## A crystal with a given Young's modulus among crystals of space group P4mm

Which of 12 crystals of space group P4mm has a Young's modulus of 66 GPa, within 5 GPa? The Young's modulus is calculated with PET-OMat-S in UPET 0.3.1, one candidate at a time.

Each candidate's volume per atom, taken from earlier calculations, is listed below.

| candidate | volume per atom (Å³) |
|---|---|
| Sr2SnSbP2 | 29.266 |
| CsTlICl | 48.432 |
| Al3NiAgIr | 14.122 |
| Ru4AsP | 14.338 |
| Cu3TeSe | 18.123 |
| Ti2Al2Ni2CuRu | 13.499 |
| Mn2FeNi | 11.146 |
| Ti2Al3AgRu4 | 14.606 |
| Ta3Nb4Ru7 | 16.176 |
| SrHfSb2Te2 | 29.065 |
| MnFeCo2Ni2 | 11.065 |
| Al3CoAgPt | 14.326 |

The choice is guided by earlier results for crystals of space group P4mm: a larger volume per atom mostly means a lower Young's modulus.

1. The first candidate is CsTlICl, with a Young's modulus of 10 GPa.
2. Too low. Next is Sr2SnSbP2, whose volume per atom is smaller (29.266 Å³). Result: 56 GPa.
3. By a straight line through the last two results, the target lies at a volume per atom of about 25.099 Å³, so SrHfSb2Te2 (29.065 Å³) is next: 57 GPa.
4. Below the target, so a smaller volume per atom is needed: Cu3TeSe, at 18.123 Å³, gives 65 GPa.

This is the crystal sought. The search took four runs.